# Which of the crystals that contain chromium meets a target formation energy

Among 9 crystals that contain chromium, one with a formation energy of -1.35 eV/atom within 0.06 eV/atom is the goal. We compute the formation energy candidate by candidate with PBEsol in Quantum ESPRESSO.

We already know the mean atomic mass of every candidate and list it below.

```
candidate  structure  mean atomic mass (u)
TaCr3CN3        P3m1                 48.87
Cr4AlN3     P6_3/mmc                 34.62
Cr5Te8          C2/m                 98.52
CrCdFeCo       F-43m                 69.80
Cr3Ga2Mo3        R32                 72.91
MgCrO2          R-3m                 27.07
CrCuTeSe        P3m1                 80.53
Ti4Cr3N7        C2/m                 31.82
Ti2CrN3         Immm                 31.63
```

Among crystals that contain chromium, a higher mean atomic mass mostly goes with a higher formation energy, as earlier results show. The search uses this to pick candidates.

For the first candidate, MgCrO2, the calculation gives -1.86 eV/atom. Since the value is too low, the search moves to Cr4AlN3, whose mean atomic mass is higher at 34.62 u. Its result is -0.47 eV/atom. The last two results, joined by a straight line, reach the target at a mean atomic mass of about 29.84 u. Next comes Ti2CrN3, the closest left at 31.63 u, which gives -1.50 eV/atom. To raise the result, the next candidate is Ti4Cr3N7, whose mean atomic mass of 31.82 u is higher. It gives -1.37 eV/atom. With this result, the search has found the crystal it looks for.